The aim was to find the biaxial strain in the (001) plane for which the maximum zone-centre phonon frequency without LO shift of ZrV2 (cubic Laves) equals 238.7 cm⁻¹ to within 0.8 cm⁻¹. To this end, r2SCAN calculations were run with the unnamed code. Only the settings -2.4, -1.2, 0, +1.2 and +2.4 % can be used for the runs.

The starting point was +2.4 %, for which 222.0 cm⁻¹ was found. A value below the target was obtained in the first run, which used a setting at one end of the range. The search is therefore continued on the one remaining side, with +1.2 %. The result is 223.0 cm⁻¹. The direction of the last step was correct, but a larger change was required. At -1.2 %, 226.2 cm⁻¹ was obtained. The previous change proved too small. Proceeding in the same direction, a run at -2.4 % was carried out and yielded 238.4 cm⁻¹. The target of 238.7 cm⁻¹ is thus met within the tolerance, and the search is ended after four runs.